# Finding the strain along [100] under uniaxial stress that gave NaZnP2HO7 (P-1) a set transverse strain

Aim of this series: the strain along [100] under uniaxial stress giving NaZnP2HO7 (P-1) a transverse strain of 0.669 % within 0.100 %, found from runs with SevenNet-l3i5 in SevenNet. Runs were possible only at -3, -1.5, +1.5 and +3 %.

A first calculation at +3 % gave −0.988 %.
Result too low. Because a crystal that is stretched in one direction usually shrinks across it, the search moved to −1.5 %, which returned 0.632 %.
The result lay within the tolerance, so the search stopped there.